Finding the biaxial strain in the (001) plane that gives HfVCoSi2 (I-4m2) a chosen strain normal to the plane

The question now is at which biaxial strain in the (001) plane the strain normal to the plane of HfVCoSi2 (I-4m2) reaches 1.1 %, to within 0.1 %. I answer it with PET-OMat-S calculations in UPET. Runs are possible at -1, -0.5, +0.5 and +1 %, and at no other settings.

At +1 % I obtain -1.1 %. I have a value that is too low. Because a crystal that is stretched in a plane usually gets thinner across it, the next setting to try is -0.5 %, and it yields 0.5 %. From a straight line through the two latest points I estimate about -1.06 %. So I run at -1 %, the nearest setting available, and find 1.1 %. That meets the target 1.1 % within the tolerance, and I stop.